We search 12 crystals of three elements for one with a density of 5.09 g/cm³ within 0.20 g/cm³, calculating density with PBE in VASP for one candidate at a time. For guidance, the already known mean atomic mass of the candidates is tabulated below.

| candidate | structure | mean atomic mass (u) |
|---|---|---|
| LaNdBi2 | R-3m | 175 |
| Rb2PtF6 | P-3m1 | 53 |
| CrNiTe2 | R3m | 91 |
| Zr4Se3S | Pm-3m | 79 |
| Cu9AuSn2 | P3m1 | 84 |
| Ge6Se5S | C2/m | 72 |
| VWSi | I4mm | 88 |
| NbAl3C4 | Cmmm | 28 |
| ScNbNi2 | Pm | 64 |
| Al3GaCu2 | Pmmm | 46 |
| MgHgSe2 | P6_3mc | 96 |
| VInO4 | Cmcm | 38 |

The selection is guided by earlier results for crystals of three elements: in these, mean atomic mass and density mostly increase together.

1. The search starts with Zr4Se3S: 6.58 g/cm³.
2. Since the result is too high, the next candidate has a lower mean atomic mass. Al3GaCu2, with 46 u, gives 4.66 g/cm³.
3. The last two points, taken as linear, give a mean atomic mass of about 53 u for the target. The nearest remaining candidate, Rb2PtF6 with 53 u, gives 5.02 g/cm³.

This crystal is therefore identified as the one sought, and no further candidates are examined.